### Search over biaxial strain in the (0001) plane for a set mean nearest-neighbour distance of AlAs (wurtzite)

Question: at which biaxial strain in the (0001) plane does the mean nearest-neighbour distance of AlAs (wurtzite) reach 2.4579 Å, within 0.0030 Å? Calculations with PBE in GPAW 26.7.0 are used to find out. Runs can be done only at -3, -1.5, 0, +1.5 and +3 %.

Starting at 0 %, the calculation gives 2.4811 Å.

Stretching a crystal usually moves its atoms apart. With the value too high, that points to -3 % as the next setting. Result: 2.4359 Å.

A straight line through the last two runs reaches the target at about -1.5 %. The nearest available setting is -1.5 %, which gives 2.4578 Å.

Close enough to 2.4579 Å. Stopped after three runs.

In the order they were carried out, the runs were as follows.

```
strain (%)	mean nearest-neighbour distance (Å)
0	2.4811
-3	2.4359
-1.5	2.4578
```